# Finding the strain along [100] under uniaxial stress at which Mg3Te2Se (Imm2) reaches a target band gap

In this protocol the strain along [100] under uniaxial stress is varied until the band gap of Mg3Te2Se (Imm2), calculated with PBEsol in Quantum ESPRESSO, matches 1.98 eV within 0.01 eV. Runs are available at -1.5, 0, +1.5 and +3 % and at no other setting.

A first calculation at 0 % gives a value of 2.05 eV. The result lies above the target. One run alone does not reveal the direction in which to move, so we try +3 % next and obtain 2.17 eV. Drawing a straight line through the two most recent results, we estimate that the target is reached near -1.7 %. We therefore run at -1.5 %, the closest available setting, and obtain 1.98 eV. The target of 1.98 eV is thus met within the tolerance, which concludes the search.